Among 8 crystals of space group R32, one with a volume per atom of 12.3 Å³, within 0.4 Å³, is sought. Calculations use PBE in GPAW, for one candidate at a time. For all candidates, the mean atomic mass is known in advance. It is given below.

```
candidate	mean atomic mass (u)
Zr2CdHgS6	68.78
LaAl2BiO6	49.78
SiPbO3	56.66
CaZrAl2O6	28.13
MgSiO3	20.08
Zn5Sb	74.78
Hf3W3Bi2	188.12
BaSc2SnO6	44.19
```

Earlier work on crystals of space group R32 shows a trend. A higher mean atomic mass mostly comes with a larger volume per atom. The next candidate is chosen with this in mind. The search begins with CaZrAl2O6, which gives a volume per atom of 10.2 Å³. The result is too low. We turn to a higher mean atomic mass and choose LaAl2BiO6 (49.78 u). It yields 11.2 Å³. From the last two results, a linear estimate gives a mean atomic mass of about 73.60 u. Among the remaining crystals, Zn5Sb is nearest, at 74.78 u. The calculation gives 19.7 Å³. By a straight line through the last two results, the target needs a mean atomic mass of about 53.02 u. We pick SiPbO3, whose mean atomic mass of 56.66 u is closest. It gives 12.1 Å³. This meets the target of 12.3 Å³, so the search ends here.